**Finding the biaxial strain in the (10-10) plane that gives CdSe (wurtzite) a desired maximum zone-centre phonon frequency without LO shift**

At which biaxial strain in the (10-10) plane does the maximum zone-centre phonon frequency without LO shift of CdSe (wurtzite) come to 165.61 cm⁻¹, within 0.80 cm⁻¹? We settle this by calculations with PET-OMat-S in UPET 0.3.1. Calculations are available only at the following settings: -2, -1, 0, +1 and +2 %.

The first run, at 0 %, gives 174.63 cm⁻¹.

The value is above the target, but a single run does not show the direction, so we try +2 % next and obtain 165.30 cm⁻¹. That is close enough to the target of 165.61 cm⁻¹, and the search stops.